This search looks among 10 crystals that contain cobalt for a mean nearest-neighbour distance of 2.687 Å within 0.020 Å. Each candidate is calculated in turn with CHGNet 0.3.0 in the chgnet package.

The mean atomic mass is already known for each candidate and is listed below.

```
candidate          mean atomic mass (u)
Al4CoNi3 (R-3m)                   42.87
LaCo2Ge2 (I4/mmm)                 80.41
CoN (zinc blende)                 36.47
CoNiSi4 (P4/mmm)                  38.33
La2HfCoO6 (Fm-3m)                 61.12
CoPtO2 (R-3m)                     71.50
MgCoO2 (P3m1)                     28.81
CoNiPt (P3m1)                    104.24
In4CoAu (R-3m)                   119.20
CoNi3Si8 (Cmmm)                   38.31
```

Among crystals that contain cobalt, a higher mean atomic mass has mostly gone with a larger mean nearest-neighbour distance in earlier results, and the choice here follows this. A first calculation on Al4CoNi3 yields 2.477 Å. Too low. Next is La2HfCoO6, whose mean atomic mass of 61.12 u is higher, with a result of 2.189 Å. That is further from the target than before, so the mean atomic mass of La2HfCoO6 did not predict it well. The search continues. Since the result is too low, In4CoAu is chosen next for its higher mean atomic mass of 119.20 u, and it gives 2.691 Å. That matches 2.687 Å closely enough, so the search stops after three runs.